Exercise: at which thickness of a film with (11-20) faces does the electron affinity of Zn3CdS4 (P3m1) reach 3.0 eV, within 0.1 eV? Calculations with PBE+D3(BJ) in SIESTA answer this. The geometries come from an earlier relaxation with another method, PBE. Only the settings 3.9, 5.9, 7.8 and 9.8 Å can be used for runs.

Run 1, at 9.8 Å, gives 3.6 eV. Result of the first run: too high, at the end of the range. Hence the search continues on the one remaining side, with 7.8 Å, which gives 3.5 eV. Not far enough yet. The next run, further along at 3.9 Å, gives 3.0 eV. Close enough to 3.0 eV, within the tolerance. Done.